The target is a minimum direct gap of 2.617 eV for RuO4 (P-43n), with a tolerance of 0.004 eV. The setting varied is biaxial strain in the (111) plane. Each run is an r2SCAN+D3(BJ) calculation in VASP. Only -2.4, -1.2, 0, +1.2 and +2.4 % can be used as settings.

The search starts at 0 %. The result there is 2.593 eV.

The value is below the target. A second run at +1.2 % is needed to find the direction. It gives 2.606 eV.

The last two points, joined by a straight line, meet the target at about +2.2 %. The closest setting on offer is +2.4 %. There the value is 2.620 eV.

That is within the allowed distance from 2.617 eV. The search is complete.